Minimum direct gap of crystals of three elements: search for a target value

The task is to find which of 11 crystals of three elements has a minimum direct gap of 3.023 eV, within 0.200 eV. The minimum direct gap is calculated for one candidate at a time with HSE06 in the unnamed code. Values of formation energy for each candidate, from earlier calculations, are listed below.

```
candidate        formation energy (eV/atom)
SrMgO2 (P4/mmm)                      -2.394
CaSnO3 (R-3)                         -2.298
MgTiO3 (R-3)                         -3.103
Al5Sb3P2 (R3m)                       -0.381
MgTiO3 (R3c)                         -3.079
YCuO2 (R-3m)                         -2.541
Ga3In2N5 (R3m)                       -0.217
LaLuSe3 (Pnma)                       -2.183
MgP2O6 (C2/m)                        -2.259
MgBi2O6 (C2/m)                       -1.010
CuScO2 (R-3m)                        -2.550
```

Among crystals of three elements, a higher formation energy has mostly been found together with a smaller minimum direct gap in earlier results. This trend is used to select candidates.

1. SrMgO2 is calculated first and gives 3.534 eV.
2. Since the value is above the target, LaLuSe3 is chosen next for its higher formation energy of -2.183 eV/atom. It yields 2.901 eV.

This crystal is the one sought, and the search ends.